## Finding the strain along [001] under uniaxial stress that gives Fe (I4/mmm) a chosen density of states near the Fermi level

We want to find the strain along [001] under uniaxial stress at which Fe (I4/mmm) has a density of states near the Fermi level of 1.234 states/eV per atom, with a tolerance of 0.004 states/eV per atom. To do this, we run PBE calculations in the unnamed plane-wave code at several settings. Runs were not possible at arbitrary settings. We could use -1.2, 0, +1.2 and +2.4 % and no others.

Our first calculation is at 0 %. The result is 1.259 states/eV per atom. This is too high, and a single run does not tell us which way to go. So we make a second run, at +2.4 %, which gives 1.209 states/eV per atom. The last two runs define a straight line, and it meets the target at about +1.2 %. Since +1.2 % is the nearest setting we can use, we run there and find 1.232 states/eV per atom. This meets the target within the tolerance, and the search stops here. All together, three runs were made.